Among 10 crystals that contain cadmium, we look for one with a minimum direct gap of 2.4 eV ± 0.1 eV. Candidates are calculated one by one with PBE in GPAW 26.7.0.

The table lists the volume per atom of each candidate, taken from earlier calculations.

| candidate | structure | volume per atom (Å³) |
|---|---|---|
| MgCdS2 | P4/mmm | 19.42 |
| CdSbS2Cl | Pnma | 24.44 |
| Zn2CdSe2S | I-4m2 | 24.20 |
| Cd2SeSO8 | Amm2 | 14.46 |
| Mg2Cd2Te2SeS | Pmm2 | 30.40 |
| MgZn2CdS4 | P3m1 | 22.27 |
| Cd3Te2S | Cm | 32.29 |
| ZnCd3Te4 | Cm | 34.17 |
| Cd3Te2Se | Imm2 | 33.65 |
| MgCdGe2O6 | R3 | 10.91 |

In earlier results on crystals that contain cadmium, the minimum direct gap was mostly smaller for those with a larger volume per atom. This trend guides the choice. For Mg2Cd2Te2SeS, the first candidate, the calculated minimum direct gap is 1.1 eV. The result lies below the target. A crystal with a smaller volume per atom comes next, Cd2SeSO8 (14.46 Å³), and gives 2.3 eV. After two runs, Cd2SeSO8 reaches 2.3 eV, close enough to 2.4 eV.